Calculations at the PBEsol level with Quantum ESPRESSO were used to find the share of K replaced by Li for which the lattice parameter a of KI (rock salt) equals 6.780 Å to within 0.050 Å. Only the settings 0, 25, 50, 75 and 100 % could be sampled in the calculations.

A first run at 50 % gave 6.577 Å.

A second run at 100 % was made to determine the direction, since the first value was too low. It yielded 5.903 Å.

A linear estimate based on the last two results places the target near 35 %. The closest available setting is 25 %, at which 6.799 Å was obtained.

This is within the tolerance, and the search was therefore ended.